The question is at which biaxial strain in the plane normal to [001] the energy above the undeformed crystal of BP (zinc blende) reaches 25 meV/atom, within 1 meV/atom. Calculations with r2SCAN in the unnamed plane-wave code answer it. We can run calculations at the following settings only: +0.5, +1, +1.5, +2, +2.5 and +3 %.

The search starts at +1.5 %. The result is 6 meV/atom.

The current value is too low. From physics, the energy rises as the crystal is deformed further. The search therefore moves to +2 %. This run gives 11 meV/atom.

The last step helped but did not go far enough. The next run, at +3 %, goes further. It gives 25 meV/atom.

This value is close enough to 25 meV/atom. The search ends after three runs.